### Screening crystals that contain boron for a given band gap

This section describes how I searched 10 crystals that contain boron for a band gap of 6.247 eV (within 0.200 eV), computing the band gap for each candidate in turn with PBE0@PBE in GPAW. I took the geometries from a prior relaxation with PBEsol. The mean atomic mass of each candidate is already known and is listed in the following table.

```
candidate             mean atomic mass (u)
BN (wurtzite)                        12.41
B6Sb (R-3m)                          26.66
BN (zinc blende)                     12.41
NaMgBO3 (C2/c)                       17.68
LuBO3 (R-3c)                         46.76
Ba3B2P4 (P2_12_12_1)                 61.95
Nb2B2S7O (Cm)                        37.32
In2BAsP2 (Imm2)                      62.89
LiMgBO3 (C2/c)                       15.01
InBN2 (Pmn2_1)                       38.41
```

To choose among the candidates, I relied on earlier results for crystals that contain boron: in these, the band gap is mostly smaller where the mean atomic mass is higher. The band gap of LiMgBO3, the first candidate, is 7.307 eV. The value is above the target. Moving to a higher mean atomic mass, I calculated B6Sb, whose mean atomic mass is 26.66 u, and found 3.530 eV. Drawing a straight line through the two most recent results gives a mean atomic mass of roughly 18.28 u. I therefore calculated NaMgBO3 (17.68 u), the nearest candidate left, and obtained 6.379 eV. With this result, the crystal meets the target value 6.247 eV, and no further candidates were needed.